This search finds the strain along [001] under uniaxial stress for which the density of Ba2TiTaO6 (P4/mmm) equals 7.15 g/cm³ within 0.01 g/cm³. Calculations: revPBE, SIESTA 5.4.2. The available settings are 0, +0.8, +1.6 and +2.4 %. No other settings can be run.

We start at 0 %. The result is 7.18 g/cm³. The value so far is too high. Since stretching a crystal usually lowers its density, the next setting is +1.6 %. It gives 7.11 g/cm³. A straight line through the last two points gives about +0.69 %. The nearest available setting is +0.8 %. It yields 7.15 g/cm³. This lies within the tolerance of the target. The search took three runs.